You wanted to know which of the 13 crystals of space group P4/mmm has a transverse speed of sound of 3.58 km/s, within 0.09 km/s. Since the transverse speed of sound has to be calculated for one candidate at a time, I ran them one after another with PET-MAD-S 1.6 in UPET 0.3.1. I started from the known mean atomic mass of each candidate, listed in the table below.

| candidate | mean atomic mass (u) |
|---|---|
| InAuPd2 | 131 |
| Hf2CN | 96 |
| TiAl2Cu | 41 |
| TaVCN | 64 |
| TiNbC2 | 41 |
| LaCd2Ru2B | 96 |
| YInN2 | 58 |
| HgSnTeSe | 131 |
| TiIr2W | 154 |
| NaAgBr2 | 73 |
| GaH2F | 23 |
| Al5AgWMo | 65 |
| SrMg2Al | 41 |

For crystals of space group P4/mmm, earlier results show the mean atomic mass and transverse speed of sound mostly move in opposite directions: where the mean atomic mass is higher, the transverse speed of sound is mostly lower. That guided the choice. My first choice was TiIr2W, and its transverse speed of sound turned out to be 2.33 km/s. To bring the value up, the next candidate needed a lower mean atomic mass, so I took Hf2CN (96 u), which gave 3.56 km/s. That matches 3.58 km/s, so this crystal is the one the search was after.